## The share of W replaced by Nb at which W3MoS8 (Pmm2) reaches a chosen volume per atom

This section determines the share of W replaced by Nb for which W3MoS8 (Pmm2) attains a volume per atom of 18.964 Å³, to within 0.050 Å³, using rev-vdW-DF2 calculations in VASP. It should be kept in mind that the runs are restricted to the settings 0, 33.3, 66.7 and 100 %.

The initial run is made at 33.3 % and gives 18.161 Å³.

This is too low, and a single run does not show which way the setting should move, so a second run is made at 100 %. It gives 18.985 Å³.

This is within the tolerance, and the search ends here after two runs.